The aim was to find the biaxial strain in the (001) plane for which the volume per atom of Si3GeO8 (C2/m) equals 8.563 Å³ within 0.008 Å³. All runs used rigid-ion Morse in LAMMPS 22 Jul 2025. Calculations are available only at the following settings: -0.5, 0, +0.5 and +1 %.

The search started at 0 % with a result of 8.610 Å³.

Because stretching a crystal usually gives it more volume, a value that is too high indicates on which side the target lies. The next run was therefore made at −0.5 % and yielded 8.561 Å³.

The result is within the tolerance, so no further runs were required.